Here the number of layers is varied until the minimum direct gap of WS2 (R3m) lies within 0.020 eV of 1.620 eV. Every run uses PBE+D3(BJ) and the program GPAW 26.7.0. We are restricted to the settings 1, 2, 3 and 5 layers, since runs are possible at these and at no others.

The opening run is made at 3 layers, and it returns 1.768 eV.

Too high so far. To learn which way the value moves, we add a run at 5 layers, which yields 1.613 eV. This meets the target of 1.620 eV within the tolerance, and the search ends after two runs.